In this exercise, the share of P replaced by As is varied until the density of AlGaPN (R3m) lies within 0.04 g/cm³ of 4.12 g/cm³. The density is calculated with PBE in Quantum ESPRESSO 7.5. You may choose from 0, 25, 50, 75 and 100 %, and no other settings are possible.

We start at 100 % and obtain 4.50 g/cm³.

Since the starting setting was an extreme one and its result came out too high, the search can only move in one direction. Trying 50 % gives 4.11 g/cm³. Since this is within the tolerance, no further runs are needed. In total the search took two runs.